**Lattice parameter c of NaBiS2 (P4/mmm) as a function of pressure**

The question addressed here is at which pressure the lattice parameter c of NaBiS2 (P4/mmm) comes to 5.465 Å, allowing a deviation of 0.004 Å. Calculations with r2SCAN, run in GPAW 26.7.0, are used to answer it. Runs can be carried out at 0, 1, 2, 3 and 4 GPa and at no other settings.

At 0 GPa, the starting point, the calculation yields 5.529 Å.

The value so far was too high, and since pressure usually shortens the lattice parameters, the search moved to 1 GPa, which gave 5.507 Å.

According to a linear estimate based on the last two runs, the target is reached at about 2.9 GPa. The nearest available setting is 3 GPa, where the result is 5.466 Å.

With this the search was complete, since the result is within the tolerance.